The aim is to find which of 13 crystals of the CdI2 type has a maximum zone-centre phonon frequency without LO shift of 617 cm⁻¹, within 20 cm⁻¹. The maximum zone-centre phonon frequency without LO shift is calculated with SevenNet-l3i5 in SevenNet, one candidate at a time.

Each candidate's mean nearest-neighbour distance, as obtained in earlier calculations, is given in the table.

```
candidate,mean nearest-neighbour distance (Å)
Mn2Pd,2.4466
V2C,2.0243
Ni2Pd,2.5164
PdPt2,2.8046
AuPt2,2.8054
LiAu2,2.8068
Pt2Rh,2.7508
Nb2C,2.2084
Al2Mo,2.6145
MnFe2,2.4160
V2Mn,2.5219
Al2Si,2.7717
Al2Co,2.4543
```

The choice is guided by earlier results for crystals of the CdI2 type: where the mean nearest-neighbour distance is larger, the maximum zone-centre phonon frequency without LO shift is mostly lower.

The search begins with AuPt2, at 124 cm⁻¹. The value is below the target. A candidate with a smaller mean nearest-neighbour distance, V2C at 2.0243 Å, gives 614 cm⁻¹. With the target of 617 cm⁻¹ met within tolerance, this crystal ends the search. In total, two runs were made.